Using PBE in GPAW, we calculate the effective electron mass of 12 crystals of four elements one at a time until we find one that reaches 1.061 mₑ within 0.040 mₑ.

The table below gives the minimum direct gap of every candidate, taken from earlier calculations.

\begin{tabular}{lr}
\hline
candidate & minimum direct gap (eV) \\
\hline
Al2In3As4P (Cm) & 0.5 \\
Ca2Mg4Bi3As (Cm) & 0.5 \\
Y2TaNbO8 (Immm) & 2.4 \\
NaScTeS (R3m) & 1.2 \\
AlBSbAs (R3m) & 1.1 \\
CdSi2SnO7 (C2) & 2.8 \\
SiGe2SnO8 (P2) & 1.9 \\
GaCuSeS (I2\_12\_12\_1) & 0.3 \\
TiSnPb2O6 (I4mm) & 2.2 \\
Ba3Nb2CdO9 (P-3m1) & 3.1 \\
Na2In2GeS6 (Cc) & 2.2 \\
ZnHg2Pb3Te6 (P3m1) & 0.3 \\
\hline
\end{tabular}

Our choice is guided by earlier results for crystals of four elements, in which a larger minimum direct gap mostly went along with a larger effective electron mass.

1. The search opens with Al2In3As4P, whose calculated effective electron mass is 0.041 mₑ.
2. Since the value is too low, the search turns to a larger minimum direct gap, choosing CdSi2SnO7 (2.8 eV). It gives 0.353 mₑ.
3. To raise the result, a candidate with a larger minimum direct gap is selected: Ba3Nb2CdO9 (3.1 eV), giving 1.083 mₑ.

The result lies close enough to the target of 1.061 mₑ, and this crystal is therefore the one sought.